# The transverse speed of sound of crystals of four elements: finding a suitable crystal

Which of 15 crystals of four elements has a transverse speed of sound of 3.10 km/s, within 0.10 km/s? To answer this, we calculate the transverse speed of sound of one candidate after another with MACE-MPA-0 in MACE.

The table below lists the volume per atom of the candidates, as obtained in earlier calculations.

| candidate | volume per atom (Å³) |
|---|---|
| Mg2Zn3CdO6 (Pmmm) | 10.67 |
| Li6BrClO2 (P4/mmm) | 12.41 |
| Ta2V2CN3 (Fmm2) | 10.06 |
| Ba2TaNbO6 (P4/mmm) | 14.23 |
| CrAlMoC (P6_3mc) | 12.16 |
| Ce2AlRuO6 (P4/mmm) | 11.57 |
| Zr2Hf4C3N3 (Cm) | 12.22 |
| Li2ZnSnS4 (I-4) | 21.83 |
| CdCu2GeTe4 (P1) | 30.09 |
| Mg2TiGeO6 (R3) | 10.36 |
| Li2ZnSi2O6 (P2) | 12.96 |
| MnFeCoNi (P2/m) | 11.22 |
| VMnAlB2 (C2/m) | 9.61 |
| MgTiAl2O6 (P4/mmm) | 9.55 |
| TiCrAgS4 (Imma) | 19.64 |

Since earlier results for crystals of four elements show that a larger volume per atom mostly accompanies a lower transverse speed of sound, we let the volume per atom guide the choice.

For Li2ZnSi2O6, the first candidate, the transverse speed of sound is found to be 3.79 km/s. Since the value is too high, the next candidate should have a larger volume per atom. We choose Ba2TaNbO6 (14.23 Å³), which gives 3.15 km/s. The result matches the target of 3.10 km/s within the tolerance, so this is the crystal we were looking for.